Finding the share of Sb replaced by Bi that gives B2SbAs (P-4m2) a wanted lattice parameter a

Using PET-OMat-S in UPET, the lattice parameter a of B2SbAs (P-4m2) is calculated at several values of the share of Sb replaced by Bi until it comes to 3.57 Å, within 0.01 Å. The available settings are 0, 25, 50, 75 and 100 %. Runs at other values are not possible.

Starting at 100 %, the value comes out as 3.65 Å. Next run: 75 %, which gives 3.63 Å. It was chosen because the first run used a setting at one end of the range and gave too high a value, so all remaining candidates lie on one side. The direction was right but the step too small. A run at 25 % gives 3.59 Å. The last step went the right way but not far enough, so the next run is at 0 %, further on. It gives 3.57 Å. This is within the tolerance, so the search stops here.